## Which of the crystals of space group P4/mmm has the wanted density?

In this part we want to find which of 12 crystals of space group P4/mmm has a density of 10.39 g/cm³, within 0.30 g/cm³. The density is calculated for one candidate at a time with PBEsol in Quantum ESPRESSO.

For every candidate the mean atomic mass is already known, and we list it here.

| candidate | mean atomic mass (u) |
|---|---|
| Mg3ZnS4 | 33 |
| AlNi6Pt | 72 |
| SrCoAsO2 | 51 |
| CaPbS2 | 78 |
| LaScAs2 | 83 |
| GaInAg6 | 104 |
| Ca2SeS | 48 |
| BaSrCl4 | 61 |
| Mn2FePd | 68 |
| TiNbPb2O6 | 65 |
| VAl2Fe4W | 64 |
| Ba3Ti2SnO9 | 51 |

Earlier results for crystals of space group P4/mmm show that those with a higher mean atomic mass mostly have a higher density. We used this to guide which candidate to try.

For Mn2FePd, our first candidate, we get a density of 9.03 g/cm³. That falls short of the target. Moving to a higher mean atomic mass, we tried CaPbS2 at 78 u, which gives 5.35 g/cm³. With CaPbS2 the value moved the wrong way, even though the rule of thumb said otherwise. The mean atomic mass alone does not settle it, so we went on. With the value too low, the next candidate is GaInAg6, with a higher mean atomic mass (104 u). It yields 10.21 g/cm³. Since this is within the tolerance of the target, we can stop here.